Finding the biaxial strain in the (001) plane that gives SrCaF4 (P4/mmm) a target density

Target: a density of 3.978 g/cm³ for SrCaF4 (P4/mmm), within 0.008 g/cm³. The setting varied is biaxial strain in the (001) plane, and each run is carried out with PET-OMAD-S in UPET. Runs are possible at -3, -2, -1 and 0 % and at no other setting.

A first calculation at 0 % returns 3.869 g/cm³. At this point the result is too low. It is known that stretching a crystal usually lowers its density, so the search moves to -2 %, obtaining 3.977 g/cm³. With this value inside the tolerance, the workflow finishes.